The aim here is to find the biaxial strain in the (0001) plane at which AlGa2N3 (P3m1) has an elastic constant C33 of 389 GPa, give or take 2 GPa. Each run uses PBEsol in Quantum ESPRESSO 7.5. The available settings are limited to 0, +1, +2 and +3 %.

At 0 %, the first result is 406 GPa.

Run one used an extreme setting, and its value was too high. That leaves settings on one side only, and +1 % comes next, giving 388 GPa.

This is close enough to 389 GPa, and the search ends.